**A search among crystals that contain sulfur for a given maximum zone-centre phonon frequency without LO shift**

The aim of this search is to find which of 11 crystals that contain sulfur has a maximum zone-centre phonon frequency without LO shift of 597.43 cm⁻¹, within 10.00 cm⁻¹. The maximum zone-centre phonon frequency without LO shift is calculated for one candidate at a time with PBEsol in the unnamed code. The mean nearest-neighbour distance of each candidate is known from earlier calculations and is listed below.

```
candidate           mean nearest-neighbour distance (Å)
Cu4SO (P-43m)                                     1.876
GeSnSeS (R3m)                                     2.725
Sr2VReS6 (Fm-3m)                                  2.511
CdHg2S3 (Imm2)                                    2.530
LuS (rock salt)                                   2.653
CdPb2SeS2 (P-3m1)                                 2.862
MgCu2SnS4 (I-42m)                                 2.322
Cd2SnS3 (P-3m1)                                   2.737
Zn4Se3S (R3m)                                     2.391
Cs2Pt3Se2S2 (Fmm2)                                2.676
In3Te2S (I4/mmm)                                  2.856
```

Within crystals that contain sulfur, earlier results suggest that the maximum zone-centre phonon frequency without LO shift is mostly lower where the mean nearest-neighbour distance is larger. The candidates are chosen with this in mind. The search started from MgCu2SnS4, for which the calculated maximum zone-centre phonon frequency without LO shift is 363.85 cm⁻¹. As the value is too low, the search moved to a smaller mean nearest-neighbour distance, taking Cu4SO (1.876 Å). The outcome was 603.11 cm⁻¹. The result matches the target of 597.43 cm⁻¹, so this is the crystal that was looked for.